# Density of states near the Fermi level of In4Se2SI (Cm) as a function of pressure

At which pressure does the density of states near the Fermi level of In4Se2SI (Cm) reach 0.467 states/eV per atom, within 0.005 states/eV per atom? Calculations with rev-vdW-DF2 in Quantum ESPRESSO answer this question. Runs are restricted to 0, 1, 2 and 4 GPa, and no intermediate settings can be computed.

A first run at 0 GPa results in 0.484 states/eV per atom.

Because the opening run already used the outermost setting and came out too high, the search could move in one direction only. The next run used 1 GPa, with the result 0.464 states/eV per atom. That is close enough to 0.467 states/eV per atom, so the search stops after two runs.